At what biaxial strain in its plane does the minimum direct gap of Sc2PICl2 (single layer) come to 1.148 eV (within 0.030 eV)? To find out, we ran PBEsol calculations in CP2K 2026.2. The available settings are -3, -1.5, 0, +1.5 and +3 %, and no others can be run.

We start at 0 % and get 0.976 eV. That falls short of the target. To see which way to go we need a second run, at +3 %, and it gives 1.287 eV.

The last two runs, joined by a straight line, point to about +1.7 %. So we take +1.5 %, the closest available setting, which gives 1.143 eV. This is close enough to the target of 1.148 eV, which ends the search after three runs.